We look for the pressure that brings the lattice parameter a of AlGaIn2As4 (P3m1) to 4.18 Å, with a tolerance of 0.01 Å, using MACE-MPA-0 calculations in MACE. Calculations can only be run at the following settings: 0, 1.5, 3 and 6 GPa.

The first run, at 0 GPa, gives 4.21 Å.

At this stage the value is too high. We know that pressure usually shortens the lattice parameters, so we move to 3 GPa and obtain 4.14 Å.

From a straight line through the two most recent points, the target lies near 1.3 GPa. At 1.5 GPa, the nearest available setting, the result is 4.18 Å.

This result is close enough to the target, so no further runs are needed.

For reference, all of the runs are collected in the following table in the order they were made.

```
pressure (GPa)  a (Å)
0                4.21
3                4.14
1.5              4.18
```